We screen 12 crystals that contain gallium for an effective hole mass of 0.234 mₑ, allowing 0.010 mₑ, with sequential r2SCAN calculations in the unnamed plane-wave code.

Earlier calculations provide the band gap of each candidate, listed in the following table.

| candidate | band gap (eV) |
|---|---|
| Ga6Sb2AsP3 (Pm) | 0.54 |
| Ga4SbAs2P (Cm) | 0.38 |
| Al3Ga3AsP5 (P3m1) | 1.61 |
| LiGa2AgSe4 (I-4) | 1.78 |
| AlGa2In3As6 (P3m1) | 0.35 |
| GaInBN3 (P3m1) | 1.23 |
| Ga3In2As2P3 (R3m) | 0.59 |
| AlGa3Cd4As4S4 (R3m) | 1.20 |
| Ga3In2N5 (I-4m2) | 0.86 |
| AlGaHgSe4 (I-4) | 1.79 |
| AlGa2In3As2P4 (Cm) | 1.15 |
| GaAl3N4 (P-43m) | 4.00 |

The choice follows a trend from earlier results: among crystals that contain gallium, a larger band gap mostly comes with a larger effective hole mass.

1. GaAl3N4 comes first, with a calculated effective hole mass of 0.643 mₑ.
2. A smaller band gap should lower the result, so we calculate Al3Ga3AsP5, with 1.61 eV, and find 0.356 mₑ.
3. A linear estimate from the last two results places the target near a band gap of 0.59 eV. The nearest remaining candidate, Ga3In2As2P3 with 0.59 eV, yields 0.179 mₑ.
4. A straight line through the last two results puts the target at a band gap of about 0.91 eV. Of the remaining candidates, Ga3In2N5 comes closest (0.86 eV) and gives 0.240 mₑ.

The value matches the target of 0.234 mₑ within the tolerance, so this crystal ends the search after four runs.